In this protocol the density of 11 crystals of space group Cm that contain sulfur is calculated one crystal after the other with PBEsol in VASP 6.6.1 until one of them reaches 5.65 g/cm³ within 0.20 g/cm³.

The candidates are listed below together with their mean atomic mass, which is known beforehand.

<table>
<tr><th>candidate</th><th>mean atomic mass (u)</th></tr>
<tr><td>Li2Ga2Se3S</td><td>52.79</td></tr>
<tr><td>Pt6Te5S</td><td>153.38</td></tr>
<tr><td>GeSnSeS</td><td>75.59</td></tr>
<tr><td>Zn5Cd3S8</td><td>57.54</td></tr>
<tr><td>ZrTi3SO7</td><td>31.57</td></tr>
<tr><td>Mg3Hg3Se4S2</td><td>87.89</td></tr>
<tr><td>Mg2ZnCdSe2S2</td><td>56.06</td></tr>
<tr><td>Hg5Se2S3</td><td>125.71</td></tr>
<tr><td>Na2In2Se3S</td><td>68.07</td></tr>
<tr><td>Mg4TeS3</td><td>40.12</td></tr>
<tr><td>Cd3HgS4</td><td>83.26</td></tr>
</table>

Earlier results for crystals of space group Cm that contain sulfur show that those with a higher mean atomic mass mostly also have a higher density, and this guides the choice of the next candidate.

The search starts with Mg2ZnCdSe2S2, whose density is calculated to be 4.90 g/cm³. To raise the value toward the target, a crystal with a higher mean atomic mass is chosen next: GeSnSeS, at 75.59 u, which gives 5.35 g/cm³. The straight line through the last two results hits the target near 88.61 u in mean atomic mass. Of the crystals left, Mg3Hg3Se4S2 is nearest, with 87.89 u. It comes out at 5.54 g/cm³. This lies within the tolerance around the target of 5.65 g/cm³, so this crystal is the one sought, found after three runs.